# A crystal with a chosen effective electron mass among crystals that contain calcium

Among 10 crystals that contain calcium, which one has an effective electron mass of 0.898 mₑ to within 0.030 mₑ? I find out by calculating candidates one by one with PBEsol+D3(BJ), in GPAW. The structures used here had been relaxed beforehand with PBEsol, not with the method of the calculations themselves.

For each candidate, the table gives its minimum direct gap from earlier calculations.

```
candidate  structure  minimum direct gap (eV)
CaSO4         I4_1/a                     6.14
CaTeO4        I4_1/a                     2.06
BaCaAsI         Pmm2                     0.94
BaCaPI          Pmm2                     0.99
BaCaH4        Pmn2_1                     2.88
SrCaH4        Pmn2_1                     3.55
Ca2PI           R-3m                     1.76
CaH2            Pnma                     3.55
CaBeSeS         P3m1                     1.59
CaSeO4        I4_1/a                     3.48
```

Among crystals that contain calcium, a larger minimum direct gap has mostly gone with a larger effective electron mass in earlier results. I let this guide which candidate to try.

CaTeO4 comes first and gives 0.418 mₑ.

To bring the value up I take SrCaH4, whose minimum direct gap of 3.55 eV is larger. It yields 0.889 mₑ.

This crystal fits 0.898 mₑ, and it ends the search after two runs.